### Finding the strain along [001] under uniaxial stress at which FeS2 (Pnnm) reached the volume per atom we wanted

We wanted to find the strain along [001] under uniaxial stress at which FeS2 (Pnnm) had a volume per atom of 12.747 Å³, give or take 0.010 Å³. For that we ran LDA in VASP. Only the settings -1.6, -0.8, 0, +0.8 and +1.6 % are admissible for the calculations.

To begin with we ran at 0 %, and the result was 12.799 Å³.

At this point the value was too high. We knew that stretching a crystal usually gives it more volume, so we moved to -0.8 %, which gave 12.746 Å³.

So we had hit the target within the tolerance and stopped.

Interpolated between the runs, the exact value of 12.747 Å³ sat at about -0.785 %.